We looked for a crystal among 9 crystals that contain nickel whose density is 11.76 g/cm³, with a tolerance of 0.30 g/cm³. Each candidate was calculated in turn with PET-OMat-S+D3(BJ) in UPET.

We already have the mean atomic mass for all candidates. It is given in the following table.

| candidate | mean atomic mass (u) |
|---|---|
| K4NiPtH4 (P4/mmm) | 41.4 |
| RbNiF3 (cubic perovskite) | 40.2 |
| ZrNiSn (half-Heusler) | 89.5 |
| TiNiSn (half-Heusler) | 75.1 |
| ZrHfNi2Sn2 (R3m) | 104.1 |
| HfNiSn (half-Heusler) | 118.6 |
| Na2AlNiF7 (Imma) | 24.1 |
| K2NiAs2 (Cmcm) | 57.3 |
| LuNiBi (half-Heusler) | 147.5 |

Previous results for crystals that contain nickel suggest that the mean atomic mass and the density tend to rise together: a higher mean atomic mass mostly means a higher density. We let this guide our choice.

1. The first candidate is RbNiF3, and its density comes out as 4.84 g/cm³.
2. This is too low, so next we tried a crystal with a higher mean atomic mass: LuNiBi, whose mean atomic mass is 147.5 u. It gives 11.68 g/cm³.

So this is the crystal we were looking for.